Adjusting the share of Sn replaced by Ge to bring YMn6Sn6 (P6/mmm) to a target volume per atom

At what share of Sn replaced by Ge does the volume per atom of YMn6Sn6 (P6/mmm) reach 17.714 Å³, within 0.200 Å³? To be settled by PBE calculations in VASP 6.6.1. Possible settings for the runs: 0, 16.7, 66.7, 83.3 and 100 % only.

Began at 66.7 % and got 15.728 Å³. Since the value is too low and one run cannot show the trend, a run at 0 % follows. It gives 17.804 Å³. This is close enough to 17.714 Å³, so the search ends here, after two runs.